A Debye temperature of 475.3 K, to within 10.0 K, is sought among 10 crystals of two elements. Each candidate in turn is calculated with LDA in SIESTA. The table below gives the known mean atomic mass of each candidate.

| candidate | structure | mean atomic mass (u) |
|---|---|---|
| SnO2 | rutile | 50.2 |
| Mg2Cu | antifluorite | 37.4 |
| GeSe | NiAs type | 75.8 |
| HfRu | CsCl type | 139.8 |
| YZn | CsCl type | 77.1 |
| TaFe3 | Cu3Au type | 87.1 |
| In2Au | antifluorite | 142.2 |
| TiAs | rock salt | 61.4 |
| CO | rock salt | 14.0 |
| CdTe | wurtzite | 120.0 |

The choice is guided by earlier results for crystals of two elements: within that group, those with a higher mean atomic mass mostly show a lower Debye temperature.

For CdTe, the first candidate, the Debye temperature comes out at 157.4 K.

Since the result falls short of the target, TiAs is chosen next for its lower mean atomic mass of 61.4 u. Its value is 437.8 K.

A linear estimate from the last two results places the target at a mean atomic mass of about 53.6 u. The nearest remaining candidate is SnO2, at 50.2 u, which yields 473.4 K.

The crystal sought has therefore been found, after three runs.